### Step by step: matching a target minimum direct gap among crystals that contain calcium

The task is to pick, from 12 crystals that contain calcium, a crystal whose minimum direct gap is 5.16 eV, give or take 0.30 eV. Each candidate is calculated in turn with PBE+D3, using CP2K. The atomic positions and cell shapes come from an earlier relaxation with PBE. Before we start, it helps to look at the known mean atomic mass of each candidate, listed below.

```
candidate,mean atomic mass (u)
CaLiGaF6 (P-31c),25.6
Ca3PbF8 (Cmmm),40.0
CaLiAlF6 (P-31c),20.9
CaGa4O7 (C2/c),35.9
CaH2 (Pnma),14.0
Cs2CaZnBr6 (Fm-3m),85.1
BaCa2F6 (Immm),36.8
CaLiInF6 (P-31c),30.6
CaCd2As2 (P-3m1),82.9
Ca2SnTeO6 (C2/m),42.2
CaZn2As2 (P-3m1),64.1
Ca2NF (R-3m),28.3
```

Let us use what is already known about crystals that contain calcium. For these crystals, earlier results show that a higher mean atomic mass mostly comes with a smaller minimum direct gap, and this helps us decide which candidate to try.

1. The first candidate is CaLiGaF6. Its minimum direct gap comes out as 6.41 eV.
2. The result is above the target. Moving to a higher mean atomic mass leads to BaCa2F6, whose mean atomic mass is 36.8 u. The calculation gives 6.83 eV.
3. The result for BaCa2F6 moved away from the target, against the rule of thumb. So the mean atomic mass is not all that matters here. We continue the search. Since the value exceeds the target, the next candidate should have a higher mean atomic mass. The calculation for CaZn2As2, whose mean atomic mass is 64.1 u, gives 0.41 eV.
4. The last two results define a straight line, and that line meets the target at a mean atomic mass of about 43.9 u. Of the remaining candidates, Ca2SnTeO6, with 42.2 u, is the best match. It gives 1.91 eV.
5. Since the value is too low, a crystal with a lower mean atomic mass is chosen next. This is Ca3PbF8, with 40.0 u, and it gives 5.05 eV.

We can stop here: this crystal meets the target of 5.16 eV.